Our task is to find, among 10 crystals that contain caesium, a crystal whose band gap equals 8.139 eV within 0.200 eV. Calculations with HSE06@PBE in GPAW are carried out for one candidate at a time. All structures entered the calculations in the form obtained from an earlier relaxation with LDA.

The known values of the mean atomic mass for the candidates are given in the following table.

| candidate | structure | mean atomic mass (u) |
|---|---|---|
| Cs2SnPbI6 | P4/m | 135 |
| Cs2Pb2Br3Cl3 | Cm | 103 |
| CsBiO2 | P4mm | 93 |
| Cs3KCl4 | Im-3m | 72 |
| CsBiF6 | R-3 | 57 |
| CsAsF6 | R-3 | 40 |
| CsHgSbSe2S | Cmc2_1 | 108 |
| Cs2MgPbBr6 | Pmm2 | 98 |
| CsSbF6 | R-3 | 46 |
| Cs2Hg2Sb2Se3S3 | Cm | 104 |

The choice is guided by a tendency seen in earlier results for crystals that contain caesium: a higher mean atomic mass mostly goes with a smaller band gap.

We begin with Cs3KCl4, for which the calculation gives 6.313 eV. Since the value is too low, the next candidate should have a lower mean atomic mass. We choose CsBiF6 (57 u), which gives 5.183 eV. For CsBiF6, the value moved away from the target rather than toward it. The mean atomic mass is therefore not the only factor, and the search goes on. As the result is too low, we proceed to CsAsF6, whose mean atomic mass of 40 u is lower. The calculation gives 8.146 eV. This crystal is therefore the one sought, and the search ends here.